Calculations with PET-OMAD-S in UPET are made one candidate at a time to find which of 11 crystals of space group I4/mmm has a volume per atom of 24.0 Å³, within 0.6 Å³. Each candidate is listed below with its mean atomic mass, which is already known.

| candidate | mean atomic mass (u) |
|---|---|
| Na2La2Ti3O10 | 36.91 |
| Al3InN4 | 31.47 |
| ZrV2N3 | 39.19 |
| VRh8 | 97.14 |
| Zr2Hf2C3N | 73.68 |
| LiAu2Sb2 | 128.88 |
| Ca2ZnCl2O2 | 35.49 |
| ZrTi3N4 | 36.36 |
| Rb2HgO2 | 80.70 |
| ZrCd2 | 105.35 |
| V2TlS2 | 74.08 |

As a guide, earlier data on crystals of space group I4/mmm show that the volume per atom is mostly larger for those whose mean atomic mass is higher.

The calculation for VRh8, chosen first, gives a volume per atom of 13.3 Å³. This is below the target, so the next candidate has a higher mean atomic mass: LiAu2Sb2, with a mean atomic mass of 128.88 u. It gives 24.4 Å³. This matches the target within the tolerance, so this crystal is the one sought.